Locating a crystal with a set linear thermal expansion coefficient at 300 K among crystals of space group P4/mmm

The linear thermal expansion coefficient at 300 K of 10 crystals of space group P4/mmm is calculated one candidate at a time, with PBEsol in VASP, until one reaches 7.8 ×10⁻⁶/K within 0.4 ×10⁻⁶/K.

The table gives the bulk modulus of every candidate from earlier calculations.

```
candidate  bulk modulus (GPa)
TiRu2Si                264.11
ScZrN2                 245.14
NiCu2Ag                163.96
Mg2SeS                  71.47
HfTaC2                 300.74
Al2CoOs                221.82
La2TeS                  72.02
SrLa                    20.26
Al2Mo                  118.07
TaW2Mo                 285.45
```

Among crystals of space group P4/mmm, those with a higher bulk modulus have mostly had a smaller linear thermal expansion coefficient at 300 K in earlier results, and the search uses this.

The first candidate is Mg2SeS, with a linear thermal expansion coefficient at 300 K of 16.9 ×10⁻⁶/K. The value lies above the target, so TaW2Mo is chosen for its higher bulk modulus, 285.45 GPa. It yields 4.7 ×10⁻⁶/K. Drawing a straight line through the two most recent results points to a bulk modulus of roughly 231.08 GPa. Among the candidates left, Al2CoOs lies closest, at 221.82 GPa, and its calculation returned 7.8 ×10⁻⁶/K. That is close enough to the target, and this crystal is the one looked for.